Among 13 crystals that contain oxygen, the search looks for a density of 1.74 g/cm³, within 0.30 g/cm³. Each candidate is calculated in turn with PBE+D4 in CP2K. Known mean atomic masses of the candidates:

```
candidate     structure  mean atomic mass (u)
Li2CO3             C2/c                    12
In2SiO5            Pnma                    42
KAgO             I4/mmm                    54
Rb3K3Ag2O2        P-4m2                    62
Al2SiO5            Pnma                    20
SbO2               C2/c                    51
SrO            P6_3/mmc                    52
Li4Se6CO           P31m                    44
AgBiO2             P4mm                    87
HgO         zinc blende                   108
Li4Te6CO          P-62m                    68
AlPO4            P6_3mc                    20
Ba2H3NO6          P-62m                    32
```

The choice is guided by earlier results for crystals that contain oxygen: where the mean atomic mass is higher, the density is mostly higher as well.

Calculated first, Li4Te6CO has a density of 5.04 g/cm³. Too high. Next comes Ba2H3NO6, with a lower mean atomic mass of 32 u, giving 3.92 g/cm³. Too high, so next is Li2CO3, with its lower mean atomic mass (12 u). It comes out at 2.04 g/cm³. Li2CO3 meets the target with 2.04 g/cm³, after three runs.